For Al4C3 (R-3m), the pressure is adjusted until the calculated elastic constant C33 lies within 6.00 GPa of 389.65 GPa. All runs use PET-OMAD-S in UPET 0.3.1. Calculations are available only at the following settings: 0, 5, 10, 15 and 20 GPa.

The search begins at 10 GPa, where the value obtained is 418.26 GPa.

This is too high. A single run does not show the direction of change, so a second run is made at 15 GPa, giving 448.63 GPa.

From the last two runs a linear estimate gives about 5.3 GPa, so the next run is at 5 GPa, the nearest setting to it. It returns 386.23 GPa.

The deviation from 389.65 GPa is within the tolerance. The search is complete after three runs.